Finding a match for a given band gap in crystals that contain tin

There are 10 crystals that contain tin. We need one with a band gap of 2.24 eV within 0.09 eV. Each candidate is run separately with WC in SIESTA. Structures were not relaxed in these runs. They had been relaxed earlier with r2SCAN.

Known mean atomic mass for all candidates:

```
candidate   structure  mean atomic mass (u)
MgZnSn2As4        I-4                  78.3
TiSn3S8          R-3m                  55.0
HfSn3O8          C222                  55.2
AuPdSn8          C222                 125.3
RuSn2          I4/mcm                 112.8
Zn4SiSnO8       F-43m                  38.3
GeSnO4             C2                  42.6
Ba2RuSnO6      P4/mmm                  59.0
Sn9Pb3O16        C222                  69.5
MoSnTe4          P2/m                 120.8
```

For crystals that contain tin, earlier results show a trend: those with a higher mean atomic mass mostly have a smaller band gap. The search uses this.

1. The first run is on GeSnO4. It gives 2.66 eV.
2. Too high, so we look for a higher mean atomic mass. HfSn3O8 has 55.2 u. It gives 2.30 eV.

The target was 2.24 eV. This crystal meets it, so the search stops.